For GeSb2Te4 (single layer), we search for the biaxial strain in its plane that yields a mean nearest-neighbour distance of 2.9742 Å, allowing a deviation of 0.0020 Å. Each trial is a calculation with PET-OMat-S in UPET. The calculations, however, can only be carried out at -2, -1, 0, +1 and +2 %, and at no other settings.

We begin at 0 %, where the calculation yields 2.9834 Å. The result up to this point is too high. It is known that stretching a crystal usually moves its atoms apart, so the setting has to be shifted accordingly, and with -1 % the calculation gives 2.9755 Å. That is within the tolerance around the target of 2.9742 Å, which brings the search to an end.